It was to be found at which strain along [1-100] under uniaxial stress the band gap of Si5SnC6 (R3) comes to 2.521 eV, within 0.010 eV. For this, calculations were run with r2SCAN in VASP 6.6.1. The calculations were done on structures that had previously been relaxed with PBE. The settings at which runs are possible are limited to -2.25, -1.5, -0.75 and 0 %.

The search was started at 0 %, where 2.758 eV was obtained. Since the first run already used an extreme setting and its value came out too high, the search could only continue in one direction. The next run was made at −1.5 %, which gave 2.606 eV. The last two runs, joined by a straight line, reach the target at about −2.34 %. The run at −2.25 %, the nearest available setting, gave 2.519 eV. The target of 2.521 eV is met within the tolerance, so no further runs were needed.